# Selecting among films that contain oxygen by ionisation energy

Among 15 films that contain oxygen, one with an ionisation energy of 6.893 eV, within 0.070 eV, is wanted. Calculations with PBE in VASP treat one candidate at a time. A separate relaxation with r2SCAN supplied the crystal structures. Previous calculations supply the band gap for all candidates. They are listed below.

| candidate | crystal structure | film | band gap (eV) |
|---|---|---|---|
| KClO3(11-20) | R3m | 11.4 Å | 5.4 |
| Sc2O3(0001) | P-3m1 | 11.1 Å | 3.8 |
| CdHClO(11-20) | P6_3mc | 9.1 Å | 2.9 |
| SnPbO3(110) | Cmcm | 12.4 Å | 1.8 |
| Nb2O5(010) | Pmmn | 19.3 Å | 1.2 |
| ZrHfO4(001) | P-42_1m | 6.4 Å | 4.0 |
| GeO2(101) | rutile | 12.1 Å | 1.9 |
| HfO2(001) | Pbca | 5.1 Å | 3.3 |
| ZrSO(101) | P4/nmm | 9.3 Å | 1.4 |
| Mg4ZnO5(100) | C2/m | 17.2 Å | 0.3 |
| Sc2TaNbO8(001) | Immm | 10.3 Å | 2.0 |
| Ta2O5(010) | Pmmn | 6.5 Å | 2.0 |
| SiO2(110) | C222_1 | 13.0 Å | 1.8 |
| Li3Al2GaO6(010) | C2/m | 12.8 Å | 3.5 |
| LaTaSiGeO8(100) | I-4m2 | 3.5 Å | 2.0 |

For films that contain oxygen, previous results link the two properties. A larger band gap usually comes with a higher ionisation energy. This guides the choice. A first calculation for HfO2(001) gives an ionisation energy of 7.298 eV. The result exceeds the target. We therefore turn to CdHClO(11-20), whose band gap of 2.9 eV is smaller. Its value is 6.966 eV. This is too high, so a crystal with a smaller band gap comes next. It is Sc2TaNbO8(001), with a band gap of 2.0 eV, and it gives 6.962 eV. With this result the target is met within the tolerance. This crystal is the answer, and the search took three runs.